Using PBE+D3 in SIESTA 5.4.2, we calculate the band gap of 10 crystals that contain aluminium one at a time until one reaches 3.789 eV, within 0.100 eV. The calculations start from crystal structures that PBEsol has already relaxed. The table lists the mean atomic mass of each candidate, which we already know.

```
candidate           mean atomic mass (u)
Al3GaP4 (P-43m)                     34.3
Al3InO6 (R3)                        29.2
AlGaO3 (R3)                         28.9
AlIn2SbAs2 (Imm2)                   88.0
Al3Ga2SbAs4 (R3m)                   64.2
AlSb (zinc blende)                  74.4
AlGa2P3 (Cc)                        43.2
AlGa2InO6 (R3)                      37.7
Al3In2As5 (Imm2)                    68.5
AlGa4Sb5 (R3m)                      91.5
```

Earlier results for crystals that contain aluminium show that those with a higher mean atomic mass mostly have a smaller band gap. We use this to guide the choice. For AlGa4Sb5, our first candidate, the band gap is 0.307 eV. Too low. A lower mean atomic mass should help, so we try Al3InO6 (29.2 u) and get 3.735 eV. With this crystal the search is complete after two runs, since it is the one we are looking for.